**Which of the crystals of four elements has the wanted transverse speed of sound?**

This search looks among 10 crystals of four elements for a transverse speed of sound of 1.958 km/s within 0.100 km/s. Candidates are taken one by one, and each is calculated with MACE-MPA-0+D3(BJ) in MACE. For all candidates, the mean atomic mass is known in advance:

| candidate | structure | mean atomic mass (u) |
|---|---|---|
| MgBeHg2S4 | P3m1 | 70.34 |
| Ba2SrSn3O9 | Cmmm | 57.49 |
| Zn3Be2HgS6 | P3m1 | 50.59 |
| ScZnAlO4 | Imma | 28.76 |
| CuSiBiS | R3m | 83.17 |
| LuScAl2O6 | R3 | 36.99 |
| ZnSnSbP | I2_12_12_1 | 84.21 |
| BaZr2PbO6 | Pmm2 | 62.30 |
| Y2Sc3GaN6 | Cm | 38.87 |
| LaTi2AgO6 | P4/mmm | 43.85 |

For crystals of four elements, earlier results suggest that the transverse speed of sound is mostly lower where the mean atomic mass is higher. We use this as a guide.

1. First, BaZr2PbO6 is calculated, with a result of 3.190 km/s.
2. This is too high, so we move to a crystal with a higher mean atomic mass: ZnSnSbP, with 84.21 u. It gives 1.925 km/s.

That is within the tolerance, so the search ends with this crystal.